Target volume per atom in crystals that contain boron

We search 10 crystals that contain boron for a volume per atom of 12.26 Å³, within 0.40 Å³. One candidate is calculated at a time, with PBE in GPAW 26.7.0.

The table lists the mean atomic mass of each candidate. These values are already known.

| candidate | structure | mean atomic mass (u) |
|---|---|---|
| B2SbN | R3m | 39.3 |
| LiCuSi2B2 | P-3m1 | 24.7 |
| FeNiB2 | Amm2 | 34.0 |
| Ag3BSe3 | R-3c | 81.6 |
| YRh3B | Pm-3m | 81.7 |
| Li2YB2C | I4/mmm | 22.7 |
| BSb | zinc blende | 66.3 |
| BAs | zinc blende | 42.9 |
| LuYIr6B3C | P-6m2 | 121.8 |
| B4SbN3 | P-43m | 25.9 |

In earlier results for crystals that contain boron, the mean atomic mass and the volume per atom mostly rise together. A higher mean atomic mass points to a larger volume per atom. This guides the search.

First we calculate LuYIr6B3C. The volume per atom is 13.38 Å³.

Above the target, so we move to a lower mean atomic mass. Ag3BSe3 has 81.6 u and gives 24.15 Å³.

The result for Ag3BSe3 does not follow the rule of thumb. So mean atomic mass does not explain everything. The search continues. Since the value was too high, I went for LiCuSi2B2, with a lower mean atomic mass of 24.7 u. It came out at 12.55 Å³.

This crystal is the match. The search took three runs.